Adjusting number of layers to reach a set electron affinity for BAs (P6_3/mmc)

The number of layers is sought at which BAs (P6_3/mmc) has an electron affinity of 4.80 eV (tolerance 0.04 eV). Runs are done with rev-vdW-DF2 in Quantum ESPRESSO 7.5. Calculations are restricted to the settings 1, 2, 3 and 4 layers.

The first run, at 3 layers, gives 5.02 eV.

Too high. With one point the trend is unknown, so 1 layer is tried next, giving 4.26 eV.

Runs at 1 layer and 3 layers lie on either side of the target. At 2 layers, in between, the value is 4.82 eV.

This agrees with the target within tolerance, which ends the search.